# Screening crystals that contain magnesium by maximum zone-centre phonon frequency without LO shift: a guide for beginners

This search asks which of 9 crystals that contain magnesium reaches a maximum zone-centre phonon frequency without LO shift of 377 cm⁻¹, with a tolerance of 20 cm⁻¹. The calculations use PBE in VASP and treat the candidates one by one.

The following table lists the candidates together with their mean atomic mass, which is already known.

| candidate | structure | mean atomic mass (u) |
|---|---|---|
| MgSiN2 | R-3m | 20.10 |
| Mg3ZnO4 | Cmmm | 25.29 |
| LiMgP | P4/nmm | 20.74 |
| MgSiAs2 | Pna2_1 | 50.56 |
| Mg5ZnSe6 | Cmmm | 55.06 |
| BaMgTi2O6 | Pmm2 | 35.34 |
| Mg3ZnO4 | Imm2 | 25.29 |
| Mg5Te2SeS2 | I-4m2 | 51.98 |
| Mg2PbP2 | P-4m2 | 63.55 |

We can let earlier results guide the search. Among crystals that contain magnesium, those with a higher mean atomic mass have mostly shown a lower maximum zone-centre phonon frequency without LO shift. The first candidate is Mg2PbP2, and the calculation gives a maximum zone-centre phonon frequency without LO shift of 256 cm⁻¹. To bring the value up toward the target, we pick a crystal with a lower mean atomic mass, namely Mg5ZnSe6 with 55.06 u. It yields 211 cm⁻¹. With Mg5ZnSe6, the value went the wrong way, so the mean atomic mass cannot be the only thing that counts. The search goes on. Since the result is too low, the next candidate should have a lower mean atomic mass. BaMgTi2O6, at 35.34 u, gives 790 cm⁻¹. Estimate by straight line: mean atomic mass ≈ 49.41 u. Next MgSiAs2 (50.56 u): 388 cm⁻¹. Since this result falls within the tolerance, we have found the crystal that matches 377 cm⁻¹, after four runs.